This study identifies, by calculation, the biaxial strain in the (111) plane required for the volume per atom of Ge3N4 (I-43d) to equal 11.52 Å³ within 0.03 Å³. All runs use PBEsol as implemented in VASP 6.6.1. The search is restricted to the discrete settings -1.5, -0.75, 0, +0.75 and +1.5 %.

A first run is performed at 0 % and gives 11.27 Å³. The present value is too low. Because stretching a crystal usually gives it more volume, the appropriate next setting is +0.75 %, and this yields 11.40 Å³. A linear estimate from the two latest runs gives approximately +1.44 %. Running at the nearest available setting, +1.5 %, yields 11.53 Å³. The search is complete: +1.5 % gives 11.53 Å³, meeting the target after three runs.